**Searching over the share of Al replaced by Zn for a wanted lattice parameter c in ZrAl3 (I4/mmm)**

We look for the share of Al replaced by Zn that brings the lattice parameter c of ZrAl3 (I4/mmm) to 17.2917 Å (tolerance 0.0100 Å), calculating with PET-OMat-S in UPET. Calculations can be done at 0, 3.33, 8.33 and 16.67 % and at no other setting.

We start at 0 % and get 17.3132 Å. We started at the end of the range, and the result came out too high. That leaves settings on one side only. Next is 3.33 %, which gives 17.2875 Å. That is within the tolerance, so the search stops here. By interpolation between the runs, the exact target of 17.2917 Å would lie at about 2.79 %.